Using GFN1-xTB in tblite, we calculate the maximum zone-centre phonon frequency without LO shift of 12 crystals of space group C2/m one by one until one reaches 444.1 cm⁻¹ within 20.0 cm⁻¹.

Earlier calculations give the volume per atom of each candidate, as the table lists.

```
candidate  volume per atom (Å³)
V3CN2                      8.43
ZrTi2MoS8                 19.86
Ti5MoC6                    9.84
Ti5CN4                     9.32
Ru3PbO8                   11.81
Ti2NbMoS8                 17.46
Ti3SiS8                   16.83
Ga4SnO8                   11.53
Zr2HfWS8                  22.79
CrW7                      16.49
Ge3Sn                     26.16
Ge                        25.16
```

Among crystals of space group C2/m, a larger volume per atom mostly goes with a lower maximum zone-centre phonon frequency without LO shift, according to earlier results. The search uses this to pick the next candidate. For Ti5CN4, the first candidate, we obtain a maximum zone-centre phonon frequency without LO shift of 536.1 cm⁻¹. Too high. The next candidate, Ru3PbO8, has a larger volume per atom (11.81 Å³) and yields 633.4 cm⁻¹. The rule of thumb fails for Ru3PbO8, whose result moves away from the target, showing that the volume per atom does not settle everything. The search proceeds. Since the value lies above the target, we choose a larger volume per atom and calculate ZrTi2MoS8 (19.86 Å³), which gives 338.1 cm⁻¹. From a linear estimate, the target lies at a volume per atom of about 16.97 Å³. Among the candidates left, Ti3SiS8 is closest with 16.83 Å³, giving 453.8 cm⁻¹. This crystal meets 444.1 cm⁻¹, and the search concludes.